### Finding the biaxial strain in the (0001) plane that gives CsRbMg2Cl6 (P-6m2) a chosen density

Our goal is a density of 2.844 g/cm³ for CsRbMg2Cl6 (P-6m2), within 0.008 g/cm³, and the setting we can change is the biaxial strain in the (0001) plane. We find it by running PBE calculations in VASP. The settings available to us are limited to -3, -2, -1 and 0 %, so the search has to stay within these values.

Our first calculation is at 0 %, and the result is 2.738 g/cm³.

Let us use what we know from physics. The current value is too low, and stretching a crystal usually lowers its density. That points us toward -2 %, and the calculation gives 2.842 g/cm³.

That result lies within the tolerance, and we can stop here. The search took two runs.